## Search over strain along [001] under uniaxial stress for a chosen volume per atom of AgCl (rock salt)

The volume per atom of AgCl (rock salt) depends on the strain along [001] under uniaxial stress, and r2SCAN runs in the unnamed code are used to find where it reaches 21.245 Å³, within 0.010 Å³. Runs are available only at the following settings: -1.5, 0, +1.5 and +3 %.

The first run, at 0 %, gives 21.312 Å³. It is known that stretching a crystal usually gives it more volume. As the value so far is too high, −1.5 % is the appropriate next setting. It yields 21.240 Å³. The result matches the target 21.245 Å³ within the tolerance, so no further runs are needed.